For SiC (wurtzite), we search for the shear strain between [0001] and [1-100] that gives a band gap of 2.12 eV within 0.01 eV, using PBEsol in VASP. For this question, the data set offers runs at 0, +1.12, +2.25 and +3.38 % and nowhere else.

We start at +2.25 % and obtain 2.07 eV. That is too low, and one run does not show which way to go, so a second run follows at 0 %. It gives 2.12 eV. The target, 2.12 eV, is reached within the tolerance, and the search stops.